The question is which biaxial strain in the (001) plane brings the strain normal to the plane of TaNbRu6 (P4/mmm) to 1.5 % within 0.2 %. It is answered by runs with LDA in VASP 6.6.1. Results can be obtained at -1.6, -0.8, +0.8 and +1.6 % only.

The first run, at +1.6 %, gives -1.8 %. So far the value is too low. It is known that a crystal that is stretched in a plane usually gets thinner across it. This points to +0.8 % as the next setting. The result is -0.9 %.

Joined by a straight line, the last two runs reach the target at about -1.33 %. So the next run is at -1.6 %, the nearest setting available. It gives 1.8 %. The runs at -1.6 % and +0.8 % bracket the target. The next run is at -0.8 %, which lies between the two. It gives 0.9 %. No setting meets the target. The target 1.5 % falls between the results for -1.6 % and -0.8 %, which are neighbours. Both miss the tolerance. The nearer one is -1.6 %, at 1.8 %. Linear interpolation gives about -1.33 %.